At what biaxial strain in the (10-10) plane is the volume per atom of Na2HCl (R-3m) 18.04 Å³, to within 0.02 Å³? We find out with PBEsol calculations in GPAW. Runs are possible only at -1, -0.5, 0, +0.5 and +1 %.

We start at 0 % and get 18.15 Å³. The current result is too high. It is known that stretching a crystal usually gives it more volume. This points to -1 %, which gives 17.93 Å³. The linear estimate from the last two runs is about -0.50 %. We run at -0.5 %, the closest available setting, and get 18.04 Å³. With this result inside the tolerance, the search ends. It takes three runs in all.